Selecting among crystals that contain aluminium by minimum direct gap

Which of 8 crystals that contain aluminium has a minimum direct gap of 1.5 eV, within 0.1 eV? The minimum direct gap is calculated with r2SCAN in the unnamed code, one candidate at a time. The crystal structures had been relaxed with r2SCAN+D3(BJ) before these calculations. Each candidate comes with its mean atomic mass, which is already known:

```
candidate	structure	mean atomic mass (u)
AlGa2In3Se3S3	Cm	70
Li3AlGa2Se3S3	Cm	43
AlGa2Tl3Se3S3	Cm	93
AlB3N4	Imm2	14
Al2PN	P-6m2	25
AlAuF4	Cmmm	50
AlB3As4	Imm2	45
Al2GaB3N6	P-6m2	20
```

Earlier results hold a useful trend for crystals that contain aluminium. Their minimum direct gaps mostly fall as their mean atomic masses rise, so a higher mean atomic mass points to a smaller minimum direct gap, and this guides the choice. The first candidate is AlGa2Tl3Se3S3, with a minimum direct gap of 0.6 eV. The value falls short of the target. A crystal with a lower mean atomic mass is next, AlGa2In3Se3S3 with 70 u, and it gives 1.3 eV. This is too low, so the next candidate has a lower mean atomic mass: AlAuF4, at 50 u. It gives 1.2 eV. The step to AlAuF4 went the wrong way, contrary to the rule of thumb. The mean atomic mass is only part of the picture. Since the value is too low, I chose Li3AlGa2Se3S3, with a mean atomic mass of 43 u, which is lower. The result is 1.5 eV. This is the crystal sought. It was found after four runs.